**The strain along [001] under uniaxial stress at which Zr2CN (P4/mmm) reaches a target volume per atom**

For Zr2CN (P4/mmm), we search for the strain along [001] under uniaxial stress that gives a volume per atom of 12.29 Å³ within 0.02 Å³. The calculations use LDA in the unnamed code. The available settings are -3, -1.5, 0, +1.5 and +3 %, and no others.

The first run, at +1.5 %, gives 12.16 Å³. So far the result is too low, and stretching a crystal usually gives it more volume. The search therefore continues with +3 % and obtains 12.28 Å³. This is close enough to the target of 12.29 Å³, which ends the search after two runs.